This search sought the strain along [010] under uniaxial stress giving Au2P3 (C2/m) a uniaxial stress of -1.668 GPa, within 0.200 GPa. All runs used vdW-DF-cx with SIESTA. Runs were possible only at -1.6, -0.8, +0.8 and +1.6 %.

Run 1 was made at -0.8 % and gave -0.870 GPa. The last value came out too high. As more stretching needs more tensile stress, the appropriate side was clear, and -1.6 % produced -1.649 GPa. The result fell inside the tolerance, so no further runs were made. The search took two runs.